In search of the right share of Br replaced by Cl: the lattice parameter a of MgCrPBr (Pmm2)

My question here is simple: what share of Br replaced by Cl brings the lattice parameter a of MgCrPBr (Pmm2) to 3.7579 Å, give or take 0.0020 Å? To find out, I ran PBEsol calculations in VASP 6.6.1. Only the following settings could be computed: 0, 25, 50, 75 and 100 %.

At 100 %, the result is 3.7494 Å.

Because I had started at an extreme setting and fallen short, there was only one direction left to go. I moved to 75 % and obtained 3.7499 Å.

The last step helped but was not enough. Going on to 25 %, I obtained 3.7715 Å.

Fitting a straight line to the last two runs points to about 56 %. The nearest setting, 50 %, gives 3.7574 Å.

That is close enough to the target of 3.7579 Å, so the search ends after four runs.